The target is an in-plane stress of -1.3 GPa for GaAlAs2 (P3m1), within 0.3 GPa. The setting to vary is biaxial strain in the (0001) plane. Each run uses GFN1-xTB in tblite. The settings at which a calculation may be performed are restricted to -2, -1, +1 and +2 %.

A first calculation at -2 % gives -2.9 GPa. So far the result was too low. It is known that more stretching needs more tensile stress. That pointed to -1 % as the next setting. The run gave -1.4 GPa. The value is close enough to the target. No further runs are needed.